# Determination of the strain along [110] under uniaxial stress at which MgZnO2 (P4/mmm) attains a specified minimum direct gap

The strain along [110] under uniaxial stress at which the minimum direct gap of MgZnO2 (P4/mmm) reaches 2.654 eV, within 0.010 eV, is sought. It is determined by calculations with PBEsol in VASP. Calculations are available only at the settings -3, -1.5, 0, +1.5 and +3 %.

Starting at −1.5 %, the calculation yields 2.838 eV. Too high a value is obtained, and with one run alone the direction cannot be judged. A second run at −3 % gives 2.858 eV. Moving this way led away from the target, so the next run is made at 0 %, yielding 2.819 eV. The change was in the right direction but too small. A run further on, at +1.5 %, gives 2.734 eV. A linear estimate from the last two results places the target near +2.9 %. The closest setting available is +3 %, which yields 2.655 eV. The tolerance is met, and no further runs are needed. In all, five runs were made.